Goal: a density of 8.18 g/cm³ for GePbC2 (P-4m2), within 0.01 g/cm³, by tuning the strain along [110] under uniaxial stress. Calculations: PBE in VASP 6.6.1. Runs are possible at -2, -1, 0, +1 and +2 % and at no other setting.

Starting at 0 %, I get 8.12 g/cm³.

So far the result is too low. I know that stretching a crystal usually lowers its density, so the next setting to try was -1 %. It gave 8.15 g/cm³.

The linear estimate from the last two runs is about -2.0 %. I used -2 %, the closest setting, and got 8.18 g/cm³.

Close enough to 8.18 g/cm³. Search done.